To find the biaxial strain in the (100) plane that brings the band gap of PbTiO3 (P4mm) to 1.95 eV within 0.01 eV, runs with PBE in VASP are made at several settings. Runs could be performed at -1.2, 0, +1.2 and +2.4 % and at no other settings.

A first calculation at 0 % gives 1.92 eV. Too low as it stands, the result leaves the direction open, so the next run is placed at -1.2 %. It gives 1.90 eV.

Turning in the other direction, a run at +1.2 % gives 1.95 eV. That result is within the tolerance, and no further runs were needed.